Among 10 crystals of three elements, the search looks for a band gap of 5.0 eV, within 0.2 eV. Each candidate receives its own calculation with HSE06+D3(BJ) in VASP 6.6.1. The calculations use crystal structures relaxed beforehand with another method, PBEsol.

The table below gives the known mean atomic mass for all candidates.

| candidate | structure | mean atomic mass (u) |
|---|---|---|
| LaAlO3 | cubic perovskite | 42.8 |
| CuBiTe2 | Pnma | 131.9 |
| ZnSnAs2 | I-42d | 83.5 |
| ZnSnSb2 | I-42d | 106.9 |
| La2TeO2 | I4/mmm | 87.5 |
| Cd3SeS2 | I-4m2 | 80.1 |
| MgZn5S6 | P3m1 | 45.3 |
| Ga3AsP2 | P3m1 | 57.7 |
| SiGeO4 | C2/m | 27.5 |
| AlBiO3 | R3c | 56.8 |

Earlier results for crystals of three elements show that those with a higher mean atomic mass mostly have a smaller band gap. This guides the choice of candidates.

1. The first result, for Ga3AsP2, is 2.1 eV.
2. That is too low, so the next candidate has a lower mean atomic mass: SiGeO4, with a mean atomic mass of 27.5 u. It gives 5.0 eV.

The crystal therefore fits the target, which ends the search.